**Search over share of Y replaced by Sc for a target formation energy of Y3AlGaN5 (Cm)**

The target is a formation energy of -1.28 eV/atom for Y3AlGaN5 (Cm), with a tolerance of 0.01 eV/atom. The setting varied is share of Y replaced by Sc, and each point is calculated with PBEsol in VASP. Only 0, 33.3, 66.7 and 100 % can be used as settings for the runs.

The first run, at 66.7 %, gives -1.40 eV/atom. The result falls short of the target. A run at 33.3 % shows which way to move, giving -1.33 eV/atom. A straight line through the last two runs reaches the target at about 9 %. The nearest available setting is 0 %, which gives -1.28 eV/atom. With the result this close to -1.28 eV/atom, within the tolerance, no further runs are needed. The search took three runs.